## Search over biaxial strain in the (001) plane for a chosen mean nearest-neighbour distance of AlGaIn2N4 (I-4)

At which biaxial strain in the (001) plane does the mean nearest-neighbour distance of AlGaIn2N4 (I-4) come to 1.9741 Å, within 0.0010 Å? This was answered with SevenNet-0+D3(BJ) calculations in SevenNet. Runs were possible only at -1.5, 0, +1.5 and +3 %.

Run 1 was made at +3 % and gave 1.9896 Å.

It is known that stretching a crystal usually moves its atoms apart. Because the current value was too high, 0 % was chosen next. It gave 1.9776 Å.

A straight line through the two latest runs gave about -0.9 % for the target, so the next run was at -1.5 %, the closest available. It gave 1.9713 Å.

No setting met the tolerance. The target of 1.9741 Å lay between the results for -1.5 % and 0 %, two neighbouring settings, but neither result came within the tolerance. The closest was -1.5 %, at 1.9713 Å. A linear interpolation between the two results reached the target at about -0.8 %.